Identifying a crystal among films with (101) faces that contain copper with a required work function

Which of 11 films with (101) faces that contain copper has a work function of 4.21 eV, within 0.05 eV? The work function is calculated for one candidate at a time with PBE in CP2K. Earlier calculations provide the mean nearest-neighbour distance for every candidate, as given in the following table.

```json
[
  {"candidate": "Al4CuRh(101)", "crystal structure": "–", "film": "8 Å, Rh at the surface", "mean nearest-neighbour distance (Å)": 2.461},
  {"candidate": "Ni2CuAg(101)", "crystal structure": "–", "film": "8 Å, Ag at the surface", "mean nearest-neighbour distance (Å)": 2.441},
  {"candidate": "Cu3SeO2(101)", "crystal structure": "–", "film": "8 Å, Se at the surface", "mean nearest-neighbour distance (Å)": 2.003},
  {"candidate": "Al4CuPt(101)", "crystal structure": "P4/mmm", "film": "6.7 Å", "mean nearest-neighbour distance (Å)": 2.482},
  {"candidate": "NiCu(101)", "crystal structure": "–", "film": "8 Å, Cu at the surface", "mean nearest-neighbour distance (Å)": 2.441},
  {"candidate": "CuO(101)", "crystal structure": "–", "film": "8 Å, O at the surface", "mean nearest-neighbour distance (Å)": 1.888},
  {"candidate": "AlNi2Cu(101)", "crystal structure": "–", "film": "8 Å, Al at the surface", "mean nearest-neighbour distance (Å)": 2.441},
  {"candidate": "Al4CuRu(101)", "crystal structure": "–", "film": "8 Å, Ru at the surface", "mean nearest-neighbour distance (Å)": 2.429},
  {"candidate": "Ni2CuRu(101)", "crystal structure": "–", "film": "8 Å, Ru at the surface", "mean nearest-neighbour distance (Å)": 2.441},
  {"candidate": "Al2Cu(101)", "crystal structure": "–", "film": "8 Å, Cu at the surface", "mean nearest-neighbour distance (Å)": 2.500},
  {"candidate": "ZnAl4Cu(101)", "crystal structure": "–", "film": "8 Å, Zn at the surface", "mean nearest-neighbour distance (Å)": 2.511}
]
```

In earlier results for films with (101) faces that contain copper, the mean nearest-neighbour distance and the work function mostly move in opposite directions, so that a larger mean nearest-neighbour distance tends to accompany a smaller work function. This informs the choice of candidate. For the first candidate, Ni2CuAg(101), the work function comes out as 4.60 eV. Being too high, the last result points to a larger mean nearest-neighbour distance. ZnAl4Cu(101), with 2.511 Å, is calculated next and gives 4.23 eV. With this result inside the tolerance, the crystal is identified and the search stops.